# Locating a crystal of specified minimum direct gap among films with (11-20) faces that contain nitrogen

Among 14 films with (11-20) faces that contain nitrogen, one is sought whose minimum direct gap lies within 0.06 eV of 0.51 eV. The minimum direct gap is obtained candidate by candidate from PBEsol calculations in the unnamed plane-wave code.

Earlier calculations give the mean nearest-neighbour distance of every candidate, as set out in the following table.

```
candidate         crystal structure                   film  mean nearest-neighbour distance (Å)
GaIn3AsN3(11-20)               P3m1                  3.6 Å                                2.044
MgZn2N2(11-20)                P-3m1                  6.6 Å                                1.886
MgSiN2(11-20)                  P3m1                  6.2 Å                                1.763
Y3AlN4(11-20)                  R-3m                  6.7 Å                                2.087
CdCN2(11-20)                   R-3m                 12.3 Å                                1.494
ScAl2InN4(11-20)               P3m1                  5.0 Å                                1.915
Y2GaInN4(11-20)                R-3m                  8.4 Å                                2.123
Al4PN3(11-20)                  P3m1                  8.2 Å                                1.908
In2AsN(11-20)                   R3m                  7.7 Å                                2.244
Al3GaP2N2(11-20)               P3m1                  8.7 Å                                2.036
Ga4Sb2AsN(11-20)                  –  8 Å, N at the surface                                2.229
ScAlGaN3(11-20)                P3m1                  4.8 Å                                1.882
YAlInN3(11-20)                 P3m1                  8.1 Å                                2.047
InBSbN(11-20)                   R3m                  3.6 Å                                1.782
```

For films with (11-20) faces that contain nitrogen, earlier calculations indicate that the minimum direct gap is mostly smaller where the mean nearest-neighbour distance is larger. The selection of candidates follows this trend. Starting with GaIn3AsN3(11-20), one obtains 1.43 eV. The value lies above the target, so In2AsN(11-20), whose mean nearest-neighbour distance of 2.244 Å is larger, is calculated next, giving 0.49 eV. The result falls within the tolerance of the target, so this is the crystal being sought.